The mean nearest-neighbour distance of TiAl4 (R-3m) was to be brought to 2.7226 Å, within 0.0010 Å, by choice of the thickness of a film with (11-20) faces. The runs used PET-OMAD-S in UPET. Runs were possible only at the following settings: 4.4, 5.9, 7.3 and 8.8 Å.

The search began at 8.8 Å, which gave 2.7451 Å. After the first run at an extreme setting gave a value that was too high, the search was limited to settings on one side. The result for 7.3 Å was 2.7447 Å.

The direction was right but the step too short. The next run, at 4.4 Å, gave 2.7221 Å. This was within the tolerance, and the search ended after three runs.